We seek the biaxial strain in the (111) plane at which K2SiF6 (Fm-3m) has a minimum direct gap of 10.38 eV, to within 0.01 eV, and determine it with HSE06@PBE calculations in GPAW 26.7.0. The structures used here are not relaxed with the present method but had been relaxed earlier with LDA. Calculations are available only at the following settings: -1, -0.5, 0, +0.5 and +1 %.

We begin at 0 % and obtain 10.45 eV. The value is too high. Since one run alone does not show which way to go, we make a second at −0.5 %, which gives 10.47 eV. The step was in the wrong direction. A run on the other side, at +0.5 %, gives 10.41 eV. Drawing a straight line through the last two results, we expect the target at about +1.00 %. The closest setting we can use is +1 %. It gives 10.37 eV. This is close enough to the target, and no further run is needed.

The following table summarizes the runs just described, listed in the order in which they were made.

```
strain (%)  minimum direct gap (eV)
0                             10.45
−0.5                          10.47
0.5                           10.41
1                             10.37
```